# Target density of CuAg2Sn (Pmn2_1): scan over biaxial strain in the (001) plane

The question was at which biaxial strain in the (001) plane the density of CuAg2Sn (Pmn2_1) would come to 9.63 g/cm³, with a tolerance of 0.01 g/cm³. Calculations with PET-MAD-S 1.6 in UPET 0.3.1 were used to answer it. The available settings were -1.5, -1, -0.5 and 0 %, and no runs were made at other values.

A first run was made at 0 %. It gave 9.58 g/cm³.
So far the value had been too low. It is established that stretching a crystal usually lowers its density, so -1 % was chosen for the next run, and it gave 9.63 g/cm³.
That result was close enough to 9.63 g/cm³, so the search stopped after two runs.